We want to find which of 11 crystals of space group Amm2 has a band gap of 2.95 eV, within 0.09 eV. We calculate the band gap for one candidate at a time with PBEsol in ABINIT.

From earlier calculations, I already know the formation energy of every candidate:

```
candidate    formation energy (eV/atom)
RbNbO3                           −2.539
Al3GaAsP3                        −0.501
Si3SnC4                           0.095
Si3GeC4                          −0.110
Si2Ge3Sn2C                        0.334
Y3BiSe2O4                        −2.604
RbNbSe3                          −0.807
Sr3HfTiSnO9                      −2.983
BaCaTi2O6                        −3.212
ZrTiVSi3                         −0.629
Si3PbC4                           0.334
```

Among crystals of space group Amm2, a higher formation energy mostly goes with a smaller band gap, according to earlier results. This guides which candidate I pick next.

1. We begin the search with Si3PbC4. Its band gap comes out as 0.55 eV.
2. Because the result is too low, we move to a lower formation energy and choose Sr3HfTiSnO9 (−2.983 eV/atom). Its result is 2.89 eV.

This matches 2.95 eV within the tolerance, so the search ends here after two runs.